Selection by band gap among crystals that contain zinc

The band gap of 13 crystals that contain zinc is calculated one candidate at a time, with PBE+D3 in SIESTA, until one comes within 0.10 eV of 3.72 eV. Structural relaxation preceded these calculations and was performed with PBEsol. The candidates and their known mean atomic mass are listed below.

```
candidate,structure,mean atomic mass (u)
Zn8Hg2Te4SeS5,R3m,83.7
ZnCdNCl,R3m,56.8
ZnIn2Se4,I-4,87.3
Zn4HgTe2Se3,R3m,95.4
Li2ZnGeO4,C2/m,27.0
Zn5Se2S3,R3m,58.1
ZnSnO3,R-3,46.4
ZnSnO3,R32,46.4
MgZn3SeS3,Cm,49.4
MgZnHg2S4,P3m1,77.4
Zn4HgTe2Se2S,R3m,90.7
MgZn2Cd2Te5,Imm2,101.8
K3ZnH5,I4/mcm,20.9
```

Earlier results for crystals that contain zinc show that a higher mean atomic mass mostly goes with a smaller band gap. This tendency guided the choice of candidates. The first candidate is Li2ZnGeO4, with a calculated band gap of 2.64 eV. Since the result is too low, K3ZnH5 is chosen next for its lower mean atomic mass of 20.9 u. Its calculated value is 3.71 eV. As the result lies within the tolerance, the search ended with this crystal.